## Which share of Sn replaced by Al gives V3Sn (Pm-3n) the wanted density

Finding the share of Sn replaced by Al at which the density of V3Sn (Pm-3n) is 5.5 g/cm³, within 0.1 g/cm³, took several HSE06 calculations in the unnamed code, which I describe below. The settings open to us are 0, 25, 50, 75 and 100 %, and no other values can be run.

The first setting was 75 %, with a result of 6.0 g/cm³. It was too high, and without a second point I had no idea which way to go, so I ran 100 % as well, giving 5.5 g/cm³. Since this lies within the tolerance, the search was complete after two runs.